## WMo (R3): the biaxial strain in the (10-10) plane for a given volume per atom

The task is to find the biaxial strain in the (10-10) plane at which WMo (R3) has a volume per atom of 15.60 Å³, within 0.03 Å³. The calculations use PBEsol in VASP 6.6.1. Results can be obtained at -3.6, -2.4, -1.2 and 0 % only.

The search starts at 0 %. The result is 15.80 Å³. So far the value is too high. It is known that stretching a crystal usually gives it more volume. This points to −2.4 % as the next setting. The result is 15.45 Å³. The linear estimate from the last two runs is about −1.4 %. The next run uses the nearest available setting, −1.2 %, and gives 15.62 Å³. This is within the tolerance of the target. The search ends with three runs in total.